**Selection by Debye temperature among crystals of space group Pm**

Among 9 crystals of space group Pm, a crystal with a Debye temperature of 152.6 K is sought, within a tolerance of 9.0 K. Each candidate is calculated in turn, with PET-OMat-S+D3(BJ) in UPET.

For each candidate, the mean nearest-neighbour distance is available from earlier work and is summarised here.

| candidate | mean nearest-neighbour distance (Å) |
|---|---|
| In4SbAsP2 | 2.601 |
| Cd4Te2SeS | 2.642 |
| Al4SbAsP2 | 2.412 |
| Si5GeN8 | 1.740 |
| Zn3Cd3Te4S2 | 2.546 |
| Ga4SbAsP2 | 2.407 |
| Sr2Al3InS8 | 2.383 |
| AlInSbAs | 2.575 |
| Cd3Hg3Te4S2 | 2.689 |

The choice is guided by a trend seen in earlier results for crystals of space group Pm: where the mean nearest-neighbour distance is larger, the Debye temperature is mostly lower.

Starting with Zn3Cd3Te4S2, the result was 196.2 K. The result exceeds the target. The next candidate is therefore In4SbAsP2, whose mean nearest-neighbour distance is larger at 2.601 Å. Its result was 237.8 K. The rule of thumb did not hold for In4SbAsP2, whose result lies further from the target. The mean nearest-neighbour distance alone is not decisive, so the search proceeds. As the value is too high, the search moved to a larger mean nearest-neighbour distance, choosing Cd3Hg3Te4S2 (2.689 Å). The calculation gave 146.6 K. This identifies the crystal in question, and no further candidates were examined.